### Dependence of the lattice parameter c of LaTe (rock salt) on share of Te replaced by S

The question is at which share of Te replaced by S the lattice parameter c of LaTe (rock salt) comes to 6.341 Å to within 0.030 Å. It is answered by calculations with WC in Quantum ESPRESSO. The protocol allows calculations at 0, 33.3, 66.7 and 100 % and at no intermediate or further settings.

Starting at 0 %, the calculation yields 6.399 Å.
The first run used an end setting of the range and its result was too high, so only settings on one side remain. The next is 66.7 %, which gives 5.999 Å.
Since the target falls between the values at 0 % and 66.7 %, 33.3 % is chosen next and yields 6.245 Å.
The search ends without a match. Settings 0 % and 33.3 % are adjacent, and their results bracket the target of 6.341 Å, yet both fall outside the tolerance. The closest is 0 %, giving 6.399 Å. Linear interpolation between them places the target at about 13 %.